Here we have 14 crystals that contain magnesium, and we want the one whose mean nearest-neighbour distance is 2.622 Å, give or take 0.020 Å. The mean nearest-neighbour distance of each candidate gets calculated with PET-OMat-S+D3(BJ) in UPET 0.3.1, one after the other. What we have to start with is the mean atomic mass of each one:

\begin{tabular}{lr}
\hline
candidate & mean atomic mass (u) \\
\hline
MgCd4TeS4 (I-4m2) & 73.0 \\
Mg3Bi2 (P-3m1) & 98.2 \\
MgZn2TeSe2 (P3m1) & 73.4 \\
MgGeN2 (Pna2\_1) & 31.2 \\
NaLaMg4As4 (P2/m) & 55.9 \\
Mg2Cd2HgTe2Se3 (P1) & 96.6 \\
MgZn2CdSe2S2 (P3m1) & 61.2 \\
MgZnSe2 (P3m1) & 61.9 \\
Mg3ZnSe2S2 (Fmm2) & 45.0 \\
MgCdCl4 (P2/m) & 46.4 \\
MgCd2S3 (I-4m2) & 57.6 \\
MgZrO3 (I4/mcm) & 32.7 \\
Mg5Cd6HgTe6S6 (P31m) & 81.4 \\
Mg4Zn4Te7Se (Pm) & 83.2 \\
\hline
\end{tabular}

Because earlier results for crystals that contain magnesium show a higher mean atomic mass mostly paired with a larger mean nearest-neighbour distance, the mean atomic mass guides which candidate to try. First up is MgZnSe2, at 2.481 Å. Below the target. Next is MgCd4TeS4, whose mean atomic mass is higher at 73.0 u, giving 2.546 Å. A straight line through the last two results puts the target at a mean atomic mass of about 86.0 u. Of the candidates left, Mg4Zn4Te7Se is nearest, at 83.2 u, and gives 2.645 Å. Drawing a straight line through these two points, the target falls near a mean atomic mass of 80.8 u. Closest among the remaining crystals is Mg5Cd6HgTe6S6 (81.4 u), which gives 2.612 Å. The crystal Mg5Cd6HgTe6S6 meets the target with 2.612 Å, after four runs.